**The mean nearest-neighbour distance of crystals of three elements: a screening study**

The task is to find, among 11 crystals of three elements, one with a mean nearest-neighbour distance of 1.90 Å, within 0.03 Å. Candidates are calculated one after another with PBEsol in the unnamed plane-wave code. Each candidate is listed with its mean atomic mass, which is known beforehand.

```
candidate	structure	mean atomic mass (u)
Ga6Sb5As	Cm	91.84
ScVO4	I4_1/amd	26.65
GaAlP2	Ima2	39.66
NaW2S4	P2/m	74.13
TaWC2	P-3m1	97.20
Mg3GaN	Pm-3m	31.33
NaGaTe2	I4/mcm	86.98
Ga3AsP2	Imm2	57.67
BaTiO3	R-3	46.64
Al4Ni3Ag	Cmmm	48.98
MgBi2O6	C2/m	59.81
```

We can use a trend from earlier results for crystals of three elements: those with a higher mean atomic mass mostly show a larger mean nearest-neighbour distance.

Starting with Ga6Sb5As, we obtain 2.58 Å.

Since the result is above the target, the next candidate should have a lower mean atomic mass. We choose Mg3GaN (31.33 u), which gives 2.31 Å.

The value is too high. ScVO4, whose mean atomic mass is lower at 26.65 u, comes next and gives 1.77 Å.

After three runs, we stop the search without having found the crystal we were looking for. The rule we followed, together with the values obtained so far, places the wanted mean atomic mass between 26.65 u and 31.33 u. No candidate left on the list lies in that interval. The nearest value we obtained was 1.77 Å, for ScVO4.